Which of the crystals of space group C2/m has the required effective electron mass

In this exercise, the effective electron mass of 14 crystals of space group C2/m is calculated candidate by candidate with AM05 in SIESTA 5.4.2, until one is found at 1.307 mₑ within 0.050 mₑ. The table below lists the band gap of the candidates, as obtained in earlier calculations.

```
candidate,band gap (eV)
Na3Li2Cl5,5.38
YTaO4,3.73
TlBiTeSe,0.35
Al2O3,4.44
ScAlO3,4.16
LaNbPb2O6,1.91
TiO2,2.76
AgSbO2,1.52
AlIn2Cu3O6,0.60
BaBi2Cl8,2.44
SrTl2PbI6,2.34
Li3Hg2SbO6,0.72
AgBiO2,0.95
Ba8Bi4NF,0.77
```

Since earlier results for crystals of space group C2/m show that a larger band gap mostly accompanies a larger effective electron mass, we let the band gap guide the choice.

We begin with YTaO4, for which the calculation gives 1.054 mₑ.

The value lies below the target, which points to a crystal with a larger band gap. For ScAlO3, with 4.16 eV, the result is 1.317 mₑ.

The calculation for ScAlO3 gives 1.317 mₑ, within the tolerance of the target, and the search is complete after two runs.